**Screening crystals of space group P-3m1 for a given volume per atom**

The aim is to find which of 14 crystals of space group P-3m1 has a volume per atom of 27.85 Å³, to within 0.60 Å³. The volume per atom is calculated for one candidate at a time with PBE in Quantum ESPRESSO. The table below lists the known mean atomic mass of each candidate.

```
candidate,mean atomic mass (u)
Pb6SeS5,123.5
Ti2MoN3,39.0
Sc2InN3,41.1
Sc2GaN3,33.6
Ti6CN5,30.8
TiSn,83.3
Li2MgAg3,60.3
RhRu5,101.4
Co3Ni2Pd,66.8
Au2Ge2S5,77.7
AlCo2Si2,40.2
Sc2AlN3,26.5
ZrNb2N3,53.2
CrWN2,66.0
```

Previous results show a tendency, within crystals of space group P-3m1, for a higher mean atomic mass to go with a larger volume per atom. This informs the order in which candidates are examined.

A first calculation, for ZrNb2N3, returns 11.24 Å³. Since the result is below the target, Pb6SeS5 is chosen next for its higher mean atomic mass of 123.5 u. Its result is 27.52 Å³. With this the search is complete after two runs: this is the crystal required.